# Young's modulus across crystals that contain mercury: progress toward a match

The question for this part of the work was which of 15 crystals that contain mercury reaches a Young's modulus of 52.9 GPa, within 2.0 GPa. We answered it with PBE calculations in VASP, one candidate after another. Previous calculations provide the mean nearest-neighbour distance for all candidates, which are summarised in the table that follows.

<table>
<tr><th>candidate</th><th>structure</th><th>mean nearest-neighbour distance (Å)</th></tr>
<tr><td>Zn2CdHg3S6</td><td>P3m1</td><td>2.470</td></tr>
<tr><td>Mg2CdHgTe4</td><td>Cm</td><td>2.830</td></tr>
<tr><td>MgHgO2</td><td>P3m1</td><td>2.054</td></tr>
<tr><td>Zn3HgS4</td><td>P3m1</td><td>2.382</td></tr>
<tr><td>Hg4Te3Se</td><td>P3m1</td><td>2.819</td></tr>
<tr><td>TlHgCl3</td><td>cubic perovskite</td><td>2.888</td></tr>
<tr><td>YHg</td><td>CsCl type</td><td>3.227</td></tr>
<tr><td>MgZnCdHgSe4</td><td>Pm</td><td>2.565</td></tr>
<tr><td>ZnCdHgTe3</td><td>Imm2</td><td>2.783</td></tr>
<tr><td>ZnHgSiSe4</td><td>I-4</td><td>2.393</td></tr>
<tr><td>CsHgSb</td><td>P6_3/mmc</td><td>3.287</td></tr>
<tr><td>MnHgS2</td><td>P3m1</td><td>2.458</td></tr>
<tr><td>ZnIn4HgS8</td><td>F-43m</td><td>2.538</td></tr>
<tr><td>Mg2CdHgSe4</td><td>Pmm2</td><td>2.623</td></tr>
<tr><td>Hg4TeSe2S</td><td>P3m1</td><td>2.694</td></tr>
</table>

Earlier results for crystals that contain mercury show that those with a larger mean nearest-neighbour distance mostly have a lower Young's modulus, and this was used to guide the choice of candidates.

The first candidate was Zn3HgS4, whose Young's modulus came out as 69.3 GPa. The result was too high. We therefore chose a candidate with a larger mean nearest-neighbour distance, ZnCdHgTe3 with 2.783 Å, and obtained 40.1 GPa. A straight line through the last two results puts the target at a mean nearest-neighbour distance of about 2.607 Å. Of the remaining candidates, Mg2CdHgSe4 comes nearest with 2.623 Å, and it gave 40.9 GPa. That was lower than wanted, so the search continued with ZnHgSiSe4, which has a smaller mean nearest-neighbour distance at 2.393 Å. Its result was 42.8 GPa. No crystal matching the target of 52.9 GPa was found. According to the rule that steered the search and the values computed so far, the wanted crystal would have a mean nearest-neighbour distance somewhere between 2.382 Å and 2.393 Å, and the untried candidates all lie outside this window. The result closest to it was ZnHgSiSe4's, at 42.8 GPa, after four runs in all.